A search of crystals with the rock-salt structure for a prescribed density

Calculations with RPBE+D3 in VASP are used to find, among 9 crystals with the rock-salt structure, one with a density of 9.658 g/cm³ within 0.200 g/cm³. Each calculation treats a single candidate.

The following table lists the candidates together with the mean atomic mass of each, already known.

```
candidate  mean atomic mass (u)
InTe                      121.2
CdO                        64.2
CsI                       129.9
KBr                        59.5
ErBi                      188.1
PbSe                      143.1
PbTe                      167.4
NiO                        37.3
KI                         83.0
```

For crystals with the rock-salt structure, previous calculations indicate that the density is mostly higher where the mean atomic mass is higher. The candidates are selected on this basis.

PbSe is calculated first and gives 7.785 g/cm³.

This is too low, so a crystal with a higher mean atomic mass is taken next: ErBi, with a mean atomic mass of 188.1 u. It gives 9.565 g/cm³.

The crystal thus meets the target of 9.658 g/cm³, and no further candidate is examined.